For HfTiTa2Nb2C6 (P3m1), we searched for the strain along [0001] under uniaxial stress at which the mean nearest-neighbour distance equals 2.240 Å to within 0.001 Å, using PET-OMat-S as implemented in UPET. Runs could be performed only at -1.2, 0, +1.2 and +2.4 %.

The search begins at 0 %, with a result of 2.233 Å.
At this point the value is too low. It is known that stretching a crystal usually moves its atoms apart. Following this, we chose +1.2 %, which gives 2.236 Å.
A straight line through the last two runs reaches the target at about +2.8 %. The nearest available setting is +2.4 %, which gives 2.240 Å.
With this, the target of 2.240 Å is met within the tolerance, and the search is finished after three runs.

All of the runs described in this section are summarized below, in the sequence in which they were performed.

| strain (%) | mean nearest-neighbour distance (Å) |
|---|---|
| 0 | 2.233 |
| 1.2 | 2.236 |
| 2.4 | 2.240 |